Adjustment of share of In replaced by Ga to obtain a given band gap in In8Se5S3 (single layer)

Calculations with PBE in GPAW are used to identify the share of In replaced by Ga that brings the band gap of In8Se5S3 (single layer) to 1.547 eV, within 0.006 eV. For this purpose, computations are limited to the values 0, 25, 50, 87.5 and 100 %.

An initial calculation at 100 % yields 1.939 eV. The search began at the edge of the range of settings, where the computed value proved too high. All remaining candidates lie on a single side, and among them 50 % is examined next, with a result of 1.587 eV. Although the previous step moved toward the target, it fell short. The search continues further at 25 %, which yields 1.546 eV. This agrees with the target within the tolerance, so no further calculation is required. Interpolation between the runs places the exact value of 1.547 eV at about 25.6 %.